We ask at which pressure the lattice parameter c of Ti3VSi4 (Pm) reaches 6.0706 Å, within 0.0100 Å. We answer this with PBEsol calculations in VASP. Calculations are available only at 0, 5, 10, 15 and 20 GPa.

We begin with 0 GPa, which gives 6.3398 Å.
The current result is too high. It is known that pressure usually shortens the lattice parameters. This points to 5 GPa, which yields 6.2626 Å.
The last step approached the target without reaching it. We push on to 10 GPa and obtain 6.1938 Å.
Fitting a straight line to the last two points gives roughly 19.0 GPa. The nearest setting we can use is 20 GPa. It returns 6.0741 Å.
This is within the tolerance, so no further run is needed.